Take GaIn3TeSe3 (P3m1). We change its share of Ga replaced by Al until the density is 5.350 g/cm³, within 0.010 g/cm³. The calculations are PBE+D3(BJ), done in GPAW 26.7.0. There are runs at 0, 33.3, 66.7 and 100 %. Those are the only settings we can use.

We start at 33.3 %. The result is 5.446 g/cm³.

That is too high. One run does not tell us which way to go, so we try 0 %. It gives 5.542 g/cm³.

Draw a straight line through the last two runs. It hits the target at about 67 %. The nearest setting we can use is 66.7 %, and it gives 5.351 g/cm³.

That result falls inside the tolerance. The search ends here, with three runs in total.